Screening crystals of space group Pmn2_1 that contain oxygen by static permittivity

Our aim was to identify, among 9 crystals of space group Pmn2_1 that contain oxygen, a crystal with a static permittivity of 31.1 to within 0.2. Each candidate's static permittivity was calculated in turn with r2SCAN in the unnamed code.

As a starting point, the band gap of each candidate, obtained in earlier calculations, is given in the table below.

```
candidate  band gap (eV)
AlHO2               6.87
Li3VO4              4.45
InHO2               2.54
GaHO2               4.09
Li3TaO4             6.04
Li3PO4              6.83
Bi2IBrO2            2.44
YHO2                5.43
LuHO2               4.97
```

For crystals of space group Pmn2_1 that contain oxygen, previous results indicate that the static permittivity tends to be lower where the band gap is larger, and the choice of the next candidate followed this trend. Our starting point was Li3VO4, for which the calculation gave 6.5. That was lower than wanted, so the search continued with InHO2, which has a smaller band gap at 2.54 eV. Its result was 10.3. The result was too low. We therefore chose a candidate with a smaller band gap, Bi2IBrO2 with 2.44 eV, and obtained 31.2. This is the crystal that was sought, so the search ended here after three runs.